### Search among boron interstitials for a target defect formation energy

Which of 12 boron interstitials has a defect formation energy of 1.191 eV, within 0.100 eV? The defect formation energy is calculated one candidate at a time with PBE in VASP 6.6.1.

The table below lists the maximum shift of a host atom of each candidate from earlier calculations.

| candidate | crystal structure | defect | max. shift of a host atom (Å) |
|---|---|---|---|
| B2SbAs | R3m | B interstitial, cell of 29 atoms | 0.83 |
| Pt | fcc | B interstitial, cell of 28 atoms | 0.09 |
| TaMoN | P4/nmm | B interstitial, cell of 25 atoms | 0.34 |
| AlCu | WC type | B interstitial, cell of 37 atoms | 0.41 |
| Ni3Si | Cu3Au type | B interstitial, cell of 33 atoms | 0.10 |
| LiPdPt6 | P4/mmm | B interstitial, cell of 33 atoms | 0.13 |
| TaW2MoSi8 | P2/m | B interstitial, cell of 25 atoms | 0.26 |
| Al4CuIr | I422 | B interstitial, cell of 25 atoms | 0.44 |
| La5Bi3 | P6_3/mcm | B interstitial, cell of 33 atoms | 0.21 |
| PtSb | NiAs type | B interstitial, cell of 33 atoms | 1.15 |
| PdPtSi2 | Pmc2_1 | B interstitial, cell of 33 atoms | 1.00 |
| TaNbN2 | P-3m1 | B interstitial, +1.2% biaxial strain in the (0001) plane, cell of 33 atoms | 1.53 |

Earlier results for boron interstitials show that those with a larger maximum shift of a host atom mostly have a higher defect formation energy. This guides the choice.

First candidate: the B interstitial in Pt. Result: -0.112 eV.

The value is below the target, so we pick a larger maximum shift of a host atom. The B interstitial in Al4CuIr has 0.44 Å and gives 0.783 eV.

Too low. Next is the B interstitial in B2SbAs, whose maximum shift of a host atom is larger at 0.83 Å. The result is 3.368 eV.

The search stopped after three runs. According to the results and the search rule, the wanted maximum shift of a host atom lies between 0.44 Å and 0.83 Å. No untried candidate has a maximum shift of a host atom in this range. The closest result was 0.783 eV, for the B interstitial in Al4CuIr.